At what thickness of a film with (11-20) faces does the electron affinity of HgCdTe2 (P3m1) come to 4.047 eV, within 0.040 eV? To answer this, we carried out rSCAN calculations with VASP. The geometries entering these calculations come from a prior relaxation with r2SCAN. Runs could be performed only at 4.6, 6.9, 9.2 and 11.5 Å.

The search begins at 6.9 Å, with a result of 3.881 eV. This is too low, and a single run does not show in which direction to move, so a second run was made at 9.2 Å. It gives 4.065 eV. The result falls within the tolerance, which completes the search after two runs.